Tuning the minimum direct gap of K2CdSe2O6 (R-3m) through the biaxial strain in the (0001) plane

The question was what biaxial strain in the (0001) plane brings the minimum direct gap of K2CdSe2O6 (R-3m) to 3.82 eV, give or take 0.01 eV. I searched for the answer with PBEsol in SIESTA. Runs are possible only at -1, -0.5, 0, +0.5 and +1 %.

My first run, at 0 %, gave 3.76 eV.

The result fell short of the target. I needed a second point to find the direction, so I tried −1 %. That gave 3.88 eV.

A straight line through the last two runs reaches the target at about −0.50 %. The nearest setting I could use was −0.5 %, and it gave 3.82 eV.

This meets the target of 3.82 eV within the tolerance, and I ended the search after three runs.

Here is the full list of runs, in the order I ran them.

```
strain (%)	minimum direct gap (eV)
0	3.76
-1	3.88
-0.5	3.82
```